**Value of pressure giving a required entropy at 298 K for NaYS2 (R-3m)**

Which pressure gives NaYS2 (R-3m) an entropy at 298 K of 29.1 J/(K·mol of atoms), within 0.1 J/(K·mol of atoms)? This is determined with PBEsol in Quantum ESPRESSO. The available settings are limited to 0, 0.5, 1 and 2 GPa.

At 0 GPa the result is 30.3 J/(K·mol of atoms). Because the first run, at the end of the range, already came out too high, the search moves to the remaining side and continues with 0.5 GPa: 30.0 J/(K·mol of atoms). The last two runs, joined by a straight line, put the target at about 2.00 GPa. The run at 2 GPa, nearest available, gives 29.1 J/(K·mol of atoms). This meets the target within the tolerance. The search ends after three runs.